The question is which of 14 crystals of space group R-3m that contain oxygen reaches a density of 4.9 g/cm³ to within 0.1 g/cm³. Candidates are calculated one after another with MACE-MPA-0 in MACE. The mean atomic mass of each candidate is already known and is listed below.

| candidate | mean atomic mass (u) |
|---|---|
| Mg3ZnSi2O8 | 23 |
| DyZnPO | 69 |
| Mg3CdO4 | 31 |
| ScIn3Cd2O8 | 53 |
| Mg2ZnCdO4 | 36 |
| K2ZrAl2O6 | 29 |
| Zr3HfO8 | 48 |
| SrHgO2 | 80 |
| Li2Mn3CdO8 | 30 |
| SrGe2PbO6 | 54 |
| LiBiO2 | 62 |
| LiLuO2 | 53 |
| GaCuO2 | 41 |
| AlGaAg2O4 | 47 |

Earlier results for crystals of space group R-3m that contain oxygen show that those with a higher mean atomic mass mostly have a higher density. This guides the choice of candidates.

The search starts with AlGaAg2O4, which gives 6.5 g/cm³.

Since the value lies above the target, K2ZrAl2O6 is chosen for its lower mean atomic mass of 29 u. Its result is 2.9 g/cm³.

Estimate (straight line through the last two results): mean atomic mass about 39 u. Nearest remaining: GaCuO2 (41 u). Result: 6.0 g/cm³.

On a linear estimate the target corresponds to a mean atomic mass of about 37 u. Among those left, Mg2ZnCdO4 lies closest with 36 u. Its result is 5.6 g/cm³.

A straight line through the last two results puts the target at a mean atomic mass of about 27 u. Of the remaining candidates, Li2Mn3CdO8 (30 u) comes nearest, and it gives 4.2 g/cm³.

The last two results, taken on a straight line, point to a mean atomic mass of about 33 u. The next candidate is therefore Mg3CdO4 (31 u), giving 4.9 g/cm³.

This crystal is therefore the one sought, and no further candidates are examined.